**Locating a crystal of specified minimum direct gap among crystals with the rock-salt structure**

Among 10 crystals with the rock-salt structure, one is sought whose minimum direct gap lies within 0.200 eV of 3.074 eV. The minimum direct gap is obtained candidate by candidate from PBE+D4 calculations in CP2K. Values of the formation energy from earlier calculations are given for each candidate in the table below.

<table>
<tr><th>candidate</th><th>formation energy (eV/atom)</th></tr>
<tr><td>AgBr</td><td>−0.50</td></tr>
<tr><td>LiCl</td><td>−1.99</td></tr>
<tr><td>RbCl</td><td>−2.08</td></tr>
<tr><td>NaCl</td><td>−1.94</td></tr>
<tr><td>NaF</td><td>−2.75</td></tr>
<tr><td>LiH</td><td>−0.49</td></tr>
<tr><td>SrO</td><td>−2.81</td></tr>
<tr><td>LiF</td><td>−3.01</td></tr>
<tr><td>AgCl</td><td>−0.53</td></tr>
<tr><td>AgI</td><td>−0.45</td></tr>
</table>

In earlier results for crystals with the rock-salt structure, those with a higher formation energy have mostly shown a smaller minimum direct gap. The search makes use of this. The first candidate is AgI, with a minimum direct gap of 2.494 eV. The result falls short of the target. The next candidate is therefore AgCl, whose formation energy is lower at −0.53 eV/atom, and it yields 3.010 eV. The result falls within the tolerance of the target, so this is the crystal being sought.